Which of 11 crystals of space group Pm has a maximum zone-centre phonon frequency without LO shift of 255.0 cm⁻¹, to within 10.0 cm⁻¹? Candidates are calculated one after another with MACE-MPA-0 in MACE. For each candidate, the mean nearest-neighbour distance is available from earlier work and appears in the table below.

```
candidate    mean nearest-neighbour distance (Å)
MgBe3O4                                    1.683
Ni6PdPtSi8                                 2.311
Ni2PtRuSi4                                 2.354
NaLiMn2S4                                  2.294
TiSnPb2O6                                  2.063
Mg3Zn5Te8                                  2.713
Co3Pd3Si2Ge                                2.327
AlGa7Sb2P6                                 2.419
Al2In2BiP3                                 2.499
TiTa2NbV2C4                                2.121
Pd3RuSi2Ge2                                2.461
```

In earlier results for crystals of space group Pm, those with a larger mean nearest-neighbour distance have, for the most part, a lower maximum zone-centre phonon frequency without LO shift. The selection of candidates takes this into account. The first candidate is TiSnPb2O6, whose maximum zone-centre phonon frequency without LO shift comes out as 678.5 cm⁻¹. Too high, so Al2In2BiP3 is tried next, with a larger mean nearest-neighbour distance of 2.499 Å. Its result is 363.4 cm⁻¹. A straight line through the last two results puts the target at a mean nearest-neighbour distance of about 2.649 Å. Among the remaining candidates, Mg3Zn5Te8 comes nearest, with 2.713 Å, and it gives 257.3 cm⁻¹. This lies within the tolerance around the target of 255.0 cm⁻¹, so this crystal is the one sought. The search required three runs.